Calculations with PBE in SIESTA 5.4.2 are used, one candidate at a time, to find which of 13 films that contain oxygen reaches an ionisation energy of 6.32 eV, allowing 0.10 eV.

The following table gives, for each candidate, the band gap obtained in earlier calculations.

```
candidate      crystal structure    film  band gap (eV)
LaAlO3(11-20)               R-3c  10.8 Å            3.8
Na2HgO2(110)              I4/mmm   4.9 Å            1.9
CaWO4(001)                I4_1/a   8.6 Å            3.9
ZnO(10-10)              wurtzite   5.7 Å            1.6
Ba2YTaO6(110)              Fm-3m   9.0 Å            2.5
ZrSiO4(110)             I4_1/amd   9.4 Å            4.1
AlGaO3(100)                 C2/m  17.7 Å            2.9
LiTaO3(11-20)                R3c   5.2 Å            3.8
Mg3ZnO4(010)                C2/m   4.5 Å            0.6
SrCuO2(001)                 Cmcm   4.0 Å            0.4
ScGaO3(100)                 C2/m  19.0 Å            3.3
SrTiO3(100)               I4/mcm   5.6 Å            3.1
TaNbO5(010)               P2_1/m   9.6 Å            2.0
```

Within films that contain oxygen, previous results suggest that a larger band gap usually comes with a higher ionisation energy, so the band gap serves as a guide. First to be calculated is ZnO(10-10), which comes out at 5.80 eV. As the result is too low, the search moves to a larger band gap and takes TaNbO5(010) (2.0 eV), which comes out at 6.07 eV. A linear estimate through the previous two points places the target at a band gap near 2.4 eV. Of the untried candidates, Ba2YTaO6(110) with 2.5 eV lies closest and comes out at 4.92 eV. Contrary to the rule of thumb, Ba2YTaO6(110) took the result further from the target, which shows that the band gap does not decide the matter alone. The search goes on. Since the result lies below the target, the next candidate should have a larger band gap. The crystal CaWO4(001), with 3.9 eV, gives 7.32 eV. By a linear estimate from the last two results, the target corresponds to a band gap near 3.3 eV. The closest remaining candidate is ScGaO3(100) (3.3 eV), which yields 6.36 eV. This meets the target of 6.32 eV within the tolerance, so this crystal is the match, after five runs.